# Li4Fe3CoO8 (R-3m): strain along [0001] under uniaxial stress required for a given mean nearest-neighbour distance

The question was at which strain along [0001] under uniaxial stress the mean nearest-neighbour distance of Li4Fe3CoO8 (R-3m) would be 2.0462 Å, with a tolerance of 0.0004 Å. It was answered by runs with PET-OMat-S in UPET. Calculations could be carried out only at -1, -0.5, 0, +0.5 and +1 %.

Starting at 0 %, the calculation returned 2.0420 Å.

+1 % was tried next and gave 2.0460 Å. It had been chosen because the value was too low and because stretching a crystal usually moves its atoms apart.

At +1 % the value of 2.0460 Å met the target, and the search ended after two runs.